**Finding the biaxial strain in the (001) plane that gives Sc2AlInN4 (P2/m) a chosen density**

At what biaxial strain in the (001) plane does the density of Sc2AlInN4 (P2/m) come to 5.586 g/cm³, within 0.006 g/cm³? To answer this, we carried out MACE-MPA-0+D3(BJ) calculations with MACE 0.3.16. The setting can take only the values -1.5, -1, -0.5 and 0 %, and no other values were available for the calculations.

The search begins at 0 %, with a result of 5.544 g/cm³. At this point the value is too low. It is known that stretching a crystal usually lowers its density. Following this, we chose -0.5 %, which gives 5.586 g/cm³. This value is close enough to the target of 5.586 g/cm³, and no further runs are needed.